Calculations with PBEsol in GPAW are used to find the share of Li replaced by Na at which the Young's modulus of LiH (rock salt) comes to 48.17 GPa, to within 2.00 GPa. Calculations are available only at 0, 25, 50, 75 and 100 %.

The first run, at 0 %, gives 96.06 GPa. A value that is too high at the very edge of the range leaves only one direction open. Accordingly, 50 % is tried next, with a result of 63.53 GPa. The last two results, joined by a straight line, point to about 74 %. The nearest available setting is used, at 75 %, and gives 55.02 GPa. A straight line through the last two runs reaches the target at about 95 %. The nearest available setting lies at 100 %, where the result is 48.76 GPa. This lies within the tolerance, and no further runs are required.